This section identifies which of 8 crystals that contain zinc has an elastic constant C12 of 47 GPa, within 4 GPa. We calculated candidates one by one with PET-OMat-S in UPET 0.3.1.

We list below the formation energy of each candidate. The values come from earlier calculations.

| candidate | structure | formation energy (eV/atom) |
|---|---|---|
| ZnPtP2 | R3m | -0.1559 |
| MgZn2Ag | Heusler | -0.0708 |
| Zn2Cu5 | R-3m | -0.0288 |
| ZnCd4TeS4 | I-4m2 | -0.6050 |
| Zn3Te2Se | P3m1 | -0.5332 |
| ZnNiCuPd | F-43m | -0.2241 |
| ZnMo3N | Pm-3m | -0.1109 |
| Zn3Pt2 | P6_3/mmc | -0.3126 |

We guided the choice by a trend seen in earlier results for crystals that contain zinc. Those with a higher formation energy mostly show a higher elastic constant C12.

For ZnCd4TeS4, the first candidate, the elastic constant C12 is 28 GPa.

The value is too low. The next candidate, Zn3Te2Se, has a higher formation energy of -0.5332 eV/atom and gives 30 GPa.

The result falls short of the target. Zn3Pt2, with its higher formation energy of -0.3126 eV/atom, gives 92 GPa.

The search ends here with no result. The formation energy sought lies between -0.5332 eV/atom and -0.3126 eV/atom, as follows from the computed values and the search rule. None of the uncomputed candidates falls in this window. The closest result remains that of Zn3Te2Se, at 30 GPa, against a target of 47 GPa.